**Which of the films that contain phosphorus has the wanted ionisation energy**

The aim is to identify, among 17 films that contain phosphorus, a crystal with an ionisation energy of 5.76 eV within 0.06 eV, calculating the ionisation energy of one candidate after another with PBE in GPAW. The following table gives, for each candidate, the band gap obtained in earlier calculations.

```
candidate        crystal structure    film  band gap (eV)
B6As2PN3(10-10)               P31m  13.4 Å           0.27
BP(10-10)                 wurtzite  11.1 Å           0.56
BaPSe3(010)                 P2_1/c   8.1 Å           0.15
Al2GaAs2P(010)                  Cm  10.0 Å           0.92
AlInSbP(11-20)                 R3m  10.8 Å           0.81
ZnSiP2(11-20)                 P3m1   3.8 Å           1.54
In3SbAsP(010)                   Cm   4.4 Å           1.44
In3Sb2P(11-20)                P3m1   6.8 Å           0.50
LiBeP(100)                  P4/nmm   3.6 Å           1.84
AlP(110)               zinc blende  15.5 Å           1.26
AlIn4SbP4(010)                  Cm   8.4 Å           1.26
In3AsP2(11-20)                P3m1   4.3 Å           1.73
Ga3In2P5(010)                   Cm   6.0 Å           0.62
Na3P(0001)                P6_3/mmc  13.3 Å           0.47
AlIn4P5(100)                   I-4   9.3 Å           1.06
In2AsP(110)                  I-42d  17.2 Å           0.58
In4SbAsP2(010)                  Cm   4.4 Å           1.55
```

The choice is guided by earlier results for films that contain phosphorus, in which the band gap and the ionisation energy mostly rise together.

The search opens with Al2GaAs2P(010), for which the result is 5.21 eV. The value is too low, which points to a larger band gap. The next choice, AlP(110) at 1.26 eV, yields 5.72 eV. The value is close enough to the target of 5.76 eV, so the search ends with this crystal.